Which of 8 crystals of space group I-4m2 that contain selenium has a minimum optical phonon frequency of 41.0 cm⁻¹, within 2.0 cm⁻¹? We calculate the minimum optical phonon frequency for one candidate at a time with PET-OMAD-S in UPET. Before starting, we gather the bulk moduli of the candidates from earlier calculations, as shown in the table below.

| candidate | bulk modulus (GPa) |
|---|---|
| MgZn2Se3 | 56.0 |
| ScSnSe2I | 40.2 |
| Be2HgTe2Se | 56.9 |
| BeCd2Se3 | 57.8 |
| Hg5Se2S3 | 53.9 |
| MgZn2Se2S | 59.8 |
| Mg2HgTe2Se | 39.2 |
| Mg2Zn2CdSe5 | 53.3 |

Previous results for crystals of space group I-4m2 that contain selenium point to a simple trend, in which those with a higher bulk modulus mostly also have a higher minimum optical phonon frequency. The choice of candidates follows this trend. Mg2HgTe2Se goes first, with a minimum optical phonon frequency of 22.5 cm⁻¹. The value is too low. Mg2Zn2CdSe5 has a higher bulk modulus, namely 53.3 GPa, so it comes next, giving 40.1 cm⁻¹. With this result inside the tolerance, the search has found its crystal after two runs.